At which biaxial strain in the (0001) plane does the mean nearest-neighbour distance of LiOsO3 (R-3c) reach 1.9570 Å, to within 0.0030 Å? Calculations with PBE in VASP can answer that. Runs are possible at -1.5, -0.75, 0, +0.75 and +1.5 %, and at no other settings.

A first calculation is made at 0 %. It returns 1.9260 Å.
The result so far is too low, and physics points the way: stretching a crystal usually moves its atoms apart. Moving accordingly to +0.75 % gives 1.9417 Å.
A straight line through the last two runs reaches the target at about +1.48 %. The nearest available setting is +1.5 %, which gives 1.9580 Å.
Close enough: the search is complete.

The table that follows gathers every run in this search, from first to last.

| strain (%) | mean nearest-neighbour distance (Å) |
|---|---|
| 0 | 1.9260 |
| 0.75 | 1.9417 |
| 1.5 | 1.9580 |